## CaMgGe (half-Heusler): setting the mean nearest-neighbour distance by thickness of a film with (110) faces

At which thickness of a film with (110) faces does the mean nearest-neighbour distance of CaMgGe (half-Heusler) reach 2.8672 Å, within 0.0040 Å? We answer this with PBE calculations in the unnamed code. Settings available for runs: 4.8, 9.6, 14.4 and 19.2 Å. Intermediate values are not covered.

The search begins at 9.6 Å, with a result of 2.8439 Å. Too low, but one run alone gives no direction. A second run at 4.8 Å gives 2.8040 Å. The direction was wrong. On the other side, at 14.4 Å, the result is 2.8699 Å. The run at 14.4 Å gives 2.8699 Å, which meets the target of 2.8672 Å. In total this needed three runs.

Below is the full list of runs described above, in chronological order.

| thickness (Å) | mean nearest-neighbour distance (Å) |
|---|---|
| 9.6 | 2.8439 |
| 4.8 | 2.8040 |
| 14.4 | 2.8699 |